Band gap across crystals that contain indium

Question: which of 10 crystals that contain indium has a band gap of 1.29 eV, within 0.05 eV? We calculate the band gap one candidate at a time, using PBE in SIESTA 5.4.2. We list the mean atomic mass of each candidate, which is already known.

```
candidate      structure  mean atomic mass (u)
YSc2In2N5           R-3m                  47.8
ZnIn2SiO6            R-3                  41.9
ScAl2InN4           Pmm2                  33.7
Al2In2Bi3P          Pmm2                 117.7
Al5Ga2InAs6P2         Pm                  56.3
InFe2Co           P4/mmm                  71.4
In8AsP7               Cm                  75.6
GaInSb2            P-4m2                 107.0
Sc6InSnC2          Fm-3m                  52.7
Ga4In2SbAs5         P3m1                  83.7
```

In earlier results for crystals that contain indium, candidates whose mean atomic mass is higher mostly have a band gap that is smaller. We rely on this when choosing. For In8AsP7, the first candidate, we get 0.37 eV. Since the value is too low, we look for a lower mean atomic mass. ZnIn2SiO6 has 41.9 u. It gives 1.60 eV. From a linear estimate, the target sits at a mean atomic mass of about 50.4 u. Sc6InSnC2 (52.7 u) is the closest candidate left. We get 0.00 eV. Drawing a straight line through the last two results gives a mean atomic mass of about 44.0 u. We pick YSc2In2N5, whose mean atomic mass of 47.8 u is closest. It gives 1.33 eV. This is the crystal the search was after. It took four runs to find it.